The aim here is to find the biaxial strain in the (001) plane at which the mean nearest-neighbour distance of Ga2In4Sb3P3 (Cm) reaches 2.517 Å, within 0.001 Å. This is done with calculations using PBEsol in VASP. It should be kept in mind that runs are possible only at -1.6, -0.8, 0, +0.8 and +1.6 %.

At 0 %, the first calculation gives 2.531 Å. Because stretching a crystal usually moves its atoms apart, and the value at this point is too high, it makes sense to move to -0.8 %. This run gave 2.523 Å.

Drawing a straight line through the last two results puts the target at about -1.40 %. The closest available setting is -1.6 %, and there the value is 2.516 Å. Since this lies within the tolerance, no further runs are needed.